We search for the pressure that brings the volume per atom of NiPdSiGe (Pmm2) to 13.80 Å³, within 0.03 Å³, using PET-OMat-S calculations in UPET. Runs can be made at 0, 1.5, 3 and 4.5 GPa and at no other settings.

A first run at 0 GPa gives 13.89 Å³. The value so far is too high. Since pressure lowers the volume per atom, the next setting is 3 GPa, which gives 13.61 Å³.

A linear estimate from the last two runs gives about 1.0 GPa. The closest setting available is 1.5 GPa, which yields 13.74 Å³. Settings 0 GPa and 1.5 GPa are neighbours, and their results lie on either side of the target, 13.80 Å³. Neither is within tolerance, so no setting qualifies. The closest result is 13.74 Å³, for 1.5 GPa, and a straight line between the two reaches the target at about 0.9 GPa.